Locating the share of In replaced by Al that yields a desired volume per atom for InP (zinc blende)

We determine the share of In replaced by Al at which InP (zinc blende) attains a volume per atom of 20.799 Å³ to within 0.300 Å³, using PET-OMat-S in UPET. Only the settings 0, 25, 50, 75 and 100 % are admissible for the calculations.

A first calculation at 25 % returns 24.860 Å³. This is too high, and one run does not show which direction lowers it. A second run at 50 % gives 23.432 Å³. From a straight line through the last two runs, the target lies near 96 %. Running at the nearest setting, 100 %, yields 20.893 Å³. No further adjustment is required, as this result meets the tolerance.